At which thickness of a film with (001) faces does the work function of MgZn2 (C2/c) come to 3.954 eV, within 0.008 eV? I settle this with r2SCAN calculations in VASP. I can run the calculations only at the following settings: 4.8, 7.2, 9.6 and 12.1 Å.

I start at 9.6 Å. The result is 3.815 eV. This is too low. With only one run, I cannot tell which way to go, so I try 4.8 Å next. It gives 3.958 eV. This is close enough to 3.954 eV, so no further run is needed.